For HfTi5C3N3 (Cm), the question is at which biaxial strain in the (100) plane the volume per atom reaches 10.72 Å³, within 0.04 Å³. Calculations with PET-MAD-S 1.6 in UPET 0.3.1 answer it one run at a time. It helps to keep in mind that the calculations cover just 0, +1.2, +2.4 and +3.6 %, and nothing beyond these settings.

At 0 %, the starting point, the result is 10.24 Å³.

It is known that stretching a crystal usually gives it more volume. Because the result obtained so far is too low, the next run uses +2.4 %, and it yields 10.64 Å³.

That was a move in the right direction, though it fell short. Going further, to +3.6 %, gives 10.84 Å³.

Here the search comes up empty. The results for +2.4 % and +3.6 % lie on either side of 10.72 Å³, and there is no setting between them to try. Neither is within the tolerance, though +2.4 % is the closer one, with 10.64 Å³. Joining the two results with a straight line gives an estimate of about +2.9 %.

The following table gathers the runs from the account above, from first to last.

| strain (%) | volume per atom (Å³) |
|---|---|
| 0 | 10.24 |
| 2.4 | 10.64 |
| 3.6 | 10.84 |